Matching a wanted work function across films with (110) faces that contain caesium

Which of 8 films with (110) faces that contain caesium has a work function of 2.04 eV within 0.07 eV? Work function is calculated one candidate at a time with PBEsol in VASP. Each candidate's mean nearest-neighbour distance is already known from earlier calculations:

| candidate | crystal structure | film | mean nearest-neighbour distance (Å) |
|---|---|---|---|
| CsCd2(110) | – | 8 Å, Cd at the surface | 3.62 |
| CsRbPt3S4(110) | Fmm2 | 11.0 Å | 2.54 |
| CsRb2(110) | – | 8 Å, Rb at the surface | 4.90 |
| CsBa2(110) | – | 8 Å, Ba at the surface | 4.54 |
| Cs(110) | fcc | 8.1 Å | 5.37 |
| CsLaSi4(110) | C222_1 | 6.7 Å | 2.69 |
| CsRb3(110) | Fm-3m | 4.0 Å | 4.87 |
| Cs2Ag5Br7(110) | – | 14 Å, Cs at the surface | 2.89 |

Previous results for films with (110) faces that contain caesium mostly pair a larger mean nearest-neighbour distance with a smaller work function, and candidates are chosen accordingly.

The first candidate, CsRbPt3S4(110), gives 4.08 eV. The result is too high, which points to a larger mean nearest-neighbour distance. The next candidate is therefore CsCd2(110), with a mean nearest-neighbour distance of 3.62 Å, and it gives 2.97 eV. Linear estimate for mean nearest-neighbour distance: about 4.52 Å. Next CsBa2(110), the nearest remaining at 4.54 Å: 2.46 eV. Linear estimate: mean nearest-neighbour distance of about 5.30 Å. Closest remaining candidate Cs(110) (5.37 Å) gives 2.05 eV. Close enough to 2.04 eV, so this is the crystal sought.